**Which of the crystals that contain bismuth has the elastic constant C13 we want?**

We search 15 crystals that contain bismuth for one with an elastic constant C13 of 137 GPa, allowing 5 GPa either way. Each candidate is calculated on its own, with SevenNet-0 in SevenNet.

From earlier calculations we already know the volume per atom of each candidate. Here they are:

| candidate | volume per atom (Å³) |
|---|---|
| TaSn2BiO6 (R-3) | 15.3 |
| Sc2RuBiO6 (R3) | 12.7 |
| AlInBiSb (R3m) | 35.2 |
| AlIn2Bi3 (P3m1) | 38.1 |
| ScAlBi2O6 (R3) | 12.7 |
| NbSi2BiO8 (I-4m2) | 12.0 |
| PbBi (P4/mmm) | 32.0 |
| HfPtBi (I4mm) | 23.1 |
| Li2Cu4BiAsO8 (P4mm) | 12.4 |
| MgInBi (P4/nmm) | 29.7 |
| SrCaBi (I4/mmm) | 37.1 |
| Pb2Bi (P6/mmm) | 32.0 |
| Li2NbBiO6 (R-3) | 11.8 |
| LuAl2BiO6 (P4/mmm) | 10.4 |
| AlRuBi2O6 (P4/mmm) | 11.9 |

Earlier results tell us something useful about crystals that contain bismuth: when the volume per atom is larger, the elastic constant C13 is mostly lower. This guides which candidate we pick.

The first candidate is Li2Cu4BiAsO8, which gives 45 GPa.

The value is below the target. We move to a smaller volume per atom and pick Li2NbBiO6, with 11.8 Å³, which gives 60 GPa.

Since the result is too low, the next candidate should have a smaller volume per atom. We take LuAl2BiO6 (10.4 Å³) and get 141 GPa.

This crystal meets the target of 137 GPa, so no more candidates need to be checked. In total the search took three runs.